The goal is a band gap of 4.52 eV for Cs2ScTlCl6 (Fm-3m), within 0.02 eV. The setting varied is the biaxial strain in the (001) plane. Calculations use HSE06 in VASP 6.6.1. The crystal structures were relaxed beforehand with PBEsol. Calculations are restricted to the settings -0.8, 0, +0.8 and +1.6 %.

The starting setting is 0 %. The calculated value there is 4.55 eV. The value is too high. One run is not enough to know which way to go. A second run at +1.6 % provides this. It gives 4.67 eV.

The value moved further from the target. The setting is changed in the other direction, to -0.8 %. There the value is 4.47 eV. No available setting meets the tolerance. The neighbouring settings -0.8 % and 0 % give results on either side of 4.52 eV. Of the two, 0 % comes closest, with 4.55 eV. Linear interpolation places the target near -0.30 %.